## Log: density of Ge2SnTe3 (P4/mmm) as a function of pressure

Goal: a density of 7.032 g/cm³ for Ge2SnTe3 (P4/mmm), within 0.040 g/cm³, by tuning the pressure. Calculations: PBEsol in VASP 6.6.1. My runs have to be done at one of 0, 2, 4, 6 and 8 GPa.

Starting at 0 GPa, I get 6.470 g/cm³. Result is too low. From physics, pressure raises the density. Next I ran 2 GPa, and it gave 6.696 g/cm³.

Right direction, not far enough. Next is 4 GPa, further on, which gives 6.912 g/cm³. Drawing a straight line through the last two points puts the target near 5.1 GPa. At 6 GPa, the nearest available, the result is 7.109 g/cm³. End of search, no setting found. The results for the neighbouring settings 4 GPa and 6 GPa bracket 7.032 g/cm³, yet both miss the tolerance. Best is 6 GPa, giving 7.109 g/cm³. By linear interpolation the target would sit near 5.2 GPa.